The aim is to determine the share of Cd replaced by Mg at which the lattice parameter a of CdTe (wurtzite) reaches 4.5880 Å to within 0.0010 Å. The question is addressed through calculations with PBEsol in VASP 6.6.1. Runs were possible at 0, 25, 50, 75 and 100 % only, and the discussion below is confined to these settings.

The first calculation, at 50 %, gives 4.5789 Å. This value is below the target, and a single run does not reveal in which direction the setting should change. A second calculation is therefore made at 0 %, giving 4.5882 Å. With this result, the target of 4.5880 Å is met within the tolerance, and the search concludes after two runs. Interpolation between the calculated points indicates that exactly 4.5880 Å would correspond to a setting of about 1.1 %.